## Band gap of Si (diamond) as a function of thickness of a hydrogen-capped film with (111) faces

At which thickness of a hydrogen-capped film with (111) faces does the band gap of Si (diamond) reach 1.7 eV, within 0.1 eV? We answer this with calculations using rSCAN in VASP. Before these calculations, the structures had been relaxed with r2SCAN, which is a different method. Only the following settings can be used in a run: 6.3, 9.4, 12.6 and 15.7 Å.

The first run, at 15.7 Å, gives 1.1 eV. The result of the first run, made at the edge of the range of settings, was below the target. This leaves settings on one side only. Of these, 12.6 Å is run next, with the result 1.2 eV. The direction was right, but the step was too small. A run at 6.3 Å, further in the same direction, gives 1.6 eV. This lies within the tolerance around the target, and the search is complete after three runs.